We wanted to find the biaxial strain in the (100) plane at which the density of PdPtSi2 (Pmn2_1) came to 9.989 g/cm³, within 0.008 g/cm³, and answered this with PBEsol calculations in GPAW. Calculations were limited to the settings 0, +0.8, +1.6 and +2.4 %.

The search started with a run at 0 %, which gave 10.050 g/cm³. At this stage the value was too high. It is known that stretching a crystal usually lowers its density. The search therefore continued with +1.6 %, and the result was 9.938 g/cm³.

From the last two runs, a linear estimate put the target at about +0.87 %. The nearest setting we could use was +0.8 %. It gave 9.991 g/cm³. This met the target: at +0.8 % the result was 9.991 g/cm³.